# Finding the thickness of a film with (010) faces that gives W2Mo (Fmmm) a chosen density of states near the Fermi level

The aim is to find the thickness of a film with (010) faces at which W2Mo (Fmmm) has a density of states near the Fermi level of 1.08 states/eV per atom, within 0.02 states/eV per atom. The runs use PBEsol in Quantum ESPRESSO. Calculations are available only at 4.5, 6.7, 8.9 and 11.1 Å.

The first run, at 6.7 Å, gives 0.97 states/eV per atom.

The value is too low. With only one run, the direction is unclear. A run at 4.5 Å gives 1.07 states/eV per atom. This is within the tolerance, and the search ended.